# Films that contain aluminium and their electron affinities: finding the one we needed

We had 11 films that contain aluminium and wanted one with an electron affinity of 2.806 eV, give or take 0.100 eV. Each candidate took its own SCAN calculation in VASP 6.6.1, one after the other. The structures we used had already been relaxed with PBEsol, a different method from the one used here.

From earlier calculations we already had the band gap of each candidate, listed below.

| candidate | crystal structure | film | band gap (eV) |
|---|---|---|---|
| AlSb(10-10) | wurtzite | 7.5 Å | 1.3 |
| Al3SbAs2(11-20) | P3m1 | 10.3 Å | 0.7 |
| Al2O3(100) | C2/m | 11.5 Å | 5.1 |
| Al5AsP4(100) | I-4 | 17.4 Å | 0.7 |
| Al2GaInP4(11-20) | P3m1 | 3.9 Å | 2.3 |
| Al2SbP(11-20) | R3m | 8.2 Å | 1.1 |
| AlIn2Sb3(11-20) | P3m1 | 9.1 Å | 0.9 |
| AlGa3AsP3(11-20) | R3m | 5.8 Å | 0.5 |
| ScAlGaN3(110) | I4mm | 8.6 Å | 1.9 |
| ScAlN2(110) | P4/mmm | 4.3 Å | 1.4 |
| AlGaIn2N4(11-20) | R3m | 5.0 Å | 0.8 |

We relied on a trend from earlier results for films that contain aluminium: a larger band gap mostly came with a smaller electron affinity.

The search began with AlSb(10-10), at 3.831 eV. The value was too high. Next came Al2GaInP4(11-20), a crystal with a larger band gap (2.3 eV), and it gave 3.756 eV. To bring the value down, the next pick had a larger band gap. It was Al2O3(100), whose band gap was 5.1 eV, and the result was 2.142 eV. We stopped the search without a match. Going by the rule that guided it and what we had already computed, the band gap had to land between 2.3 eV and 5.1 eV to reach 2.806 eV. No candidate we hadn't tried yet sat in that window. Of everything we ran, Al2O3(100) came closest, with 2.142 eV.